## Finding the strain along [001] under uniaxial stress at which Sn2Bi2O7 (Fd-3m) reaches a target volume per atom

The aim is the strain along [001] under uniaxial stress that brings the volume per atom of Sn2Bi2O7 (Fd-3m) to 14.179 Å³, within 0.010 Å³. Calculations with PBE in VASP answer this. The accessible settings are limited to -2, -1, 0, +1 and +2 %.

The calculation at 0 % comes first and gives 14.116 Å³. The result is too low. It is known that stretching a crystal usually gives it more volume, which points to +1 %. The run at +1 % gives 14.177 Å³. This meets the target within tolerance, which ends the search.